The search covered 9 crystals that contain indium, and the aim was a mean nearest-neighbour distance of 2.3918 Å, within 0.0300 Å. The mean nearest-neighbour distance was obtained for each candidate in turn with PBEsol in VASP 6.6.1.

Already known for all candidates was the mean atomic mass, as shown in the following table.

| candidate | structure | mean atomic mass (u) |
|---|---|---|
| In3Sb | Fm-3m | 116.6 |
| AlGaIn4Sb6 | Cm | 107.2 |
| MgTiInC | P-6m2 | 49.8 |
| Ga4InSb2As3 | Cm | 86.2 |
| ScTaIn2As2 | F222 | 100.9 |
| AlIn3Sb4 | Cm | 107.3 |
| MgTiIn2N4 | P-6m2 | 44.7 |
| NaIn2 | I4/mmm | 84.2 |
| AlGaInSb2As | Pm | 88.3 |

The selection was guided by earlier results for crystals that contain indium, in which the mean nearest-neighbour distance was mostly larger where the mean atomic mass was higher.

A first calculation, for AlIn3Sb4, gave a mean nearest-neighbour distance of 2.7450 Å. As the value was above the target, NaIn2 was calculated next, having a lower mean atomic mass, 84.2 u. It gave 3.2389 Å. With NaIn2, the search moved away from the target, contrary to the rule of thumb. The mean atomic mass clearly did not account for everything, and the search continued. As the value was above the target, MgTiIn2N4 was calculated next, having a lower mean atomic mass, 44.7 u. It gave 2.0702 Å. By a linear estimate through the last two results, the target lay at a mean atomic mass of about 55.6 u. Of those not yet calculated, MgTiInC, at 49.8 u, came closest. It gave 2.3715 Å. This crystal matched the target, and the search was complete after four runs.